Biaxial strain in the (001) plane and the minimum direct gap of SiGe (zinc blende)

This section determines, by PBEsol calculations in GPAW, the biaxial strain in the (001) plane for which the minimum direct gap of SiGe (zinc blende) is 1.660 eV, within 0.010 eV. Runs are restricted to the settings -2.25, -1.5, -0.75 and 0 %.

The initial run is made at 0 % and gives 1.577 eV. The value from the first run was too low, and that run already used an extreme setting. So the search can only go one way. -0.75 % comes next and gives 1.637 eV. The direction was correct, though the step was too small. At -1.5 %, further along, the result is 1.693 eV. The target value, 1.660 eV, falls between the results for -1.5 % and -0.75 %, which are neighbouring settings. Neither result lies within the tolerance, and the search therefore found no suitable setting. The setting -0.75 % comes closest, with 1.637 eV, and a linear estimate places the target near -1.06 %.